The aim is to find which of 13 crystals that contain indium has a Debye temperature of 196 K within 9 K. Calculations with PBE in CP2K treat the candidates one after the other.

For each candidate, the volume per atom is known from earlier calculations, as the following table shows.

```
candidate          volume per atom (Å³)
InBSbP (R3m)                       22.6
ZnIn2Se4 (I-4)                     28.5
YIn3 (Cu3Au type)                  25.3
Hf3InN4 (Pm-3m)                    12.1
InN (wurtzite)                     16.3
ScInN2 (P3m1)                      15.4
InBN2 (P-4m2)                      10.3
In3AsP2 (I-4m2)                    27.7
K2InAgCl6 (Fm-3m)                  29.1
LiInS2 (P3m1)                      23.7
Al3InSb4 (P-43m)                   31.8
AlGaInP3 (Imm2)                    22.7
AlInCu2 (P2/m)                     16.4
```

The choice of candidates follows a trend seen in earlier results for crystals that contain indium. In these, a larger volume per atom usually comes with a lower Debye temperature.

We start with In3AsP2 and obtain a Debye temperature of 266 K. The result lies above the target, which points to K2InAgCl6 with its larger volume per atom of 29.1 Å³. It yields 175 K. A straight line through the last two results puts the target at a volume per atom of about 28.8 Å³. Of the remaining candidates, ZnIn2Se4 comes closest (28.5 Å³) and gives 201 K. The value matches the target of 196 K within the tolerance, so this crystal ends the search after three runs.